This section records a search for the pressure at which the density of Ge8Te3Se2S3 (C2/m) equals 5.95 g/cm³ to within 0.04 g/cm³. All runs used r2SCAN in VASP. Calculations are possible at 0, 1.5, 3, 4.5 and 6 GPa only, and at no other setting.

I started at 0 GPa, which gives 5.34 g/cm³. The current value is too low. From physics, pressure raises the density. The next setting is therefore 1.5 GPa, and there the value is 5.60 g/cm³. Drawing a straight line through the last two points puts the target at about 3.5 GPa. At 3 GPa, the closest available setting, the result is 5.79 g/cm³. A straight line through the two latest runs points to about 4.3 GPa. The nearest available setting is 4.5 GPa, where I obtained 5.93 g/cm³. That is close enough to 5.95 g/cm³. The search ends at 4.5 GPa, with 5.93 g/cm³.